# Tuning the volume per atom of GaB2AsN2 (P3m1) by varying the pressure

Using Quantum ESPRESSO with PBEsol, we search for the pressure at which the volume per atom of GaB2AsN2 (P3m1) equals 10.204 Å³ within 0.020 Å³. The runs are restricted to 0, 2.5, 5, 7.5 and 10 GPa, and no other settings can be used.

A first run at 0 GPa yields 10.343 Å³. At this stage the value is too high. We know that pressure lowers the volume per atom, so we move to 2.5 GPa and obtain 10.210 Å³. This result is close enough to the target, so no further runs are needed.